## Searching crystals of space group Pmn2_1 for a target maximum zone-centre phonon frequency without LO shift

Which of 14 crystals of space group Pmn2_1 has a maximum zone-centre phonon frequency without LO shift of 292.75 cm⁻¹, within 20.00 cm⁻¹? The maximum zone-centre phonon frequency without LO shift is calculated for one candidate at a time. The calculations use PET-OMat-S in UPET.

The table below shows the volume per atom for each candidate. These values come from earlier calculations.

| candidate | volume per atom (Å³) |
|---|---|
| In2SeS | 27.86 |
| NiMoSi2 | 12.78 |
| AlSbAsP | 25.99 |
| InNi2Bi | 17.75 |
| Mn2CoAuP2 | 13.37 |
| NiPdGe2 | 15.22 |
| CrFeBSb | 13.15 |
| NiPt2Ge | 15.23 |
| TiWN | 12.18 |
| CoAgGe2 | 16.88 |
| NiPdSi2 | 13.63 |
| Pt2GePb | 19.43 |
| Mn2PtRuP2 | 13.58 |
| CuAuGe2 | 18.22 |

Among crystals of space group Pmn2_1, a larger volume per atom mostly goes with a lower maximum zone-centre phonon frequency without LO shift. Earlier results show this. We use it to pick the next candidate.

NiMoSi2 is calculated first. The result is 440.97 cm⁻¹. The result is above the target. A crystal with a larger volume per atom is needed. CuAuGe2 has a volume per atom of 18.22 Å³, and it gives 207.72 cm⁻¹. A linear estimate points to a volume per atom of roughly 16.24 Å³. Of the remaining crystals, CoAgGe2 is closest, with 16.88 Å³. The calculation gives 294.70 cm⁻¹. This is the crystal we were looking for.